Using r2SCAN in the unnamed code, we look for the pressure at which Ga2Cu2Se3S (C2) has a band gap of 0.86 eV, give or take 0.01 eV. Runs are limited to 0, 1, 2, 3 and 4 GPa, and no other setting can be chosen.

The first run, at 0 GPa, gives 0.74 eV. With the first result too low and the first setting already at the edge of the range, there is only one direction left to search. Running 1 GPa next gives 0.80 eV. The linear estimate from the last two runs is about 2.0 GPa, so the next run is at 2 GPa, the nearest available setting. It gives 0.86 eV. With that, the target is reached within the tolerance and the workflow stops.

The runs from this workflow are gathered in the table below, in the order of execution.

| pressure (GPa) | band gap (eV) |
|---|---|
| 0 | 0.74 |
| 1 | 0.80 |
| 2 | 0.86 |